Among 10 crystals of space group F222 that contain germanium, we want the one that reaches a maximum zone-centre phonon frequency without LO shift of 221.5 cm⁻¹, within 3.0 cm⁻¹. We compute the maximum zone-centre phonon frequency without LO shift with SevenNet-0 in SevenNet, one crystal after another. From earlier calculations we already have the volume per atom of each candidate, and we put them in a table.

| candidate | volume per atom (Å³) |
|---|---|
| ZrVGe4 | 16.6 |
| TiNbGe4 | 16.4 |
| TiMoSi2Ge2 | 15.0 |
| VNiSi2Ge2 | 13.7 |
| TiNiSi2Ge2 | 14.5 |
| HfNiSi2Ge2 | 15.6 |
| LuVGe4 | 17.3 |
| TiWSi2Ge2 | 14.8 |
| ScVGe4 | 16.5 |
| TiVGe4 | 15.5 |

Earlier results for crystals of space group F222 that contain germanium show that those with a larger volume per atom mostly have a lower maximum zone-centre phonon frequency without LO shift. We use that to pick which candidate to try.

We start with HfNiSi2Ge2, and its maximum zone-centre phonon frequency without LO shift comes out at 235.6 cm⁻¹.

The result is above the target, so we go for a larger volume per atom. With TiNbGe4, at 16.4 Å³, we get 220.4 cm⁻¹.

This crystal meets 221.5 cm⁻¹, and we need to look no further.